The question was which of 12 phosphorus-doped crystals has a substitution energy of 5.23 eV, within 0.20 eV. I calculated the substitution energy one candidate at a time with r2SCAN in the unnamed plane-wave code.

The table below collects the change in volume per atom of the candidates from earlier calculations.

\begin{tabular}{lrrr}
\hline
candidate & crystal structure & defect & change in volume (\%) \\
\hline
ZnGeO3 & Pnma & P-doped, cell of 40 atoms & 4.50 \\
NbN & WC type & P-doped, −0.5\% biaxial strain in the (0001) plane, cell of 54 atoms & 0.79 \\
Mo3Te4 & R-3 & P-doped, cell of 28 atoms & -1.41 \\
Ba3In2SeO5 & P4/mmm & P-doped, cell of 44 atoms & 0.19 \\
NbSi5C6 & P3m1 & P-doped, cell of 48 atoms & 2.45 \\
Ba2CuHgS4 & P4/mmm & P-doped, cell of 32 atoms & -1.41 \\
SiGeO4 & C222\_1 & P-doped, cell of 24 atoms & 7.40 \\
Ga2SbAs & R3m & P-doped, cell of 28 atoms & -0.79 \\
Si3Ge & P2/m & P-doped, cell of 32 atoms & -0.68 \\
TiSiC2 & Cm & P-doped, cell of 40 atoms & 2.77 \\
PbS & rock salt & P-doped, cell of 32 atoms & -0.81 \\
GaIn3GeTe5 & Imm2 & P-doped, cell of 30 atoms & -2.01 \\
\hline
\end{tabular}

For phosphorus-doped crystals, previous results suggest that the change in volume per atom and the substitution energy mostly rise together. Candidates with a larger change in volume per atom should therefore have a higher substitution energy, and I chose on that basis. I started with P-doped Ba2CuHgS4, which gave 2.35 eV. With the result too low, P-doped TiSiC2 came next because of its larger change in volume per atom (2.77 %). It gave 1.55 eV. Against the rule of thumb, P-doped TiSiC2 took the result further from the target, which shows that the change in volume per atom isn't all that matters. Since the result was too low, I moved to a crystal with a larger change in volume per atom, P-doped SiGeO4 (7.40 %), and got 5.34 eV. That puts it within the tolerance, so I stopped the search with this crystal.